Selection of a crystal from crystals of space group C2/c for a set minimum direct gap

The aim was to find which of 13 crystals of space group C2/c had a minimum direct gap of 4.9 eV, within 0.1 eV. The minimum direct gap was calculated with PBE in Quantum ESPRESSO 7.5 for one candidate at a time. The atomic positions and cell shapes were taken from an earlier relaxation with PBEsol. For all candidates, the mean atomic mass was available beforehand. The values are listed below.

| candidate | mean atomic mass (u) |
|---|---|
| ScAuO3 | 58 |
| Sr2ScTaO6 | 50 |
| MgSiO3 | 20 |
| SbO2 | 51 |
| GaAuO3 | 63 |
| Sr2ScBiO6 | 53 |
| PbSeO4 | 58 |
| Ta2O5 | 63 |
| LaNbO4 | 49 |
| AlAuO3 | 54 |
| SiO2 | 20 |
| MgGeO3 | 29 |
| Ca2VN3 | 29 |

For crystals of space group C2/c, previous results indicated that the mean atomic mass and the minimum direct gap mostly moved in opposite directions, those with a higher mean atomic mass having a smaller minimum direct gap. This informed the selection. The first candidate was MgGeO3, whose minimum direct gap came out as 2.9 eV. To raise the result, a candidate with a lower mean atomic mass was selected, namely MgSiO3 (20 u). It gave 4.9 eV. This crystal matched the target of 4.9 eV, and the search ended after two runs.